Finding the share of Ge replaced by Si that gives Ge (diamond) a target volume per atom

At which share of Ge replaced by Si does the volume per atom of Ge (diamond) reach 23.85 Å³, within 0.20 Å³? I answer this with PET-OMat-S calculations in UPET. My calculations cover 0, 37.5, 62.5, 87.5 and 100 % and nothing else.

The run at 87.5 % comes first and gives 20.77 Å³.

As the value is too low and one run leaves the direction open, my second run is at 100 %, with 20.42 Å³.

I turn to the other side with 37.5 %, as the last step went the wrong way. This gives 22.39 Å³.

That moved in the right direction but fell short, so the next run is at 0 %, further on, with 23.99 Å³.

With 23.99 Å³ at 0 %, the search ends after four runs.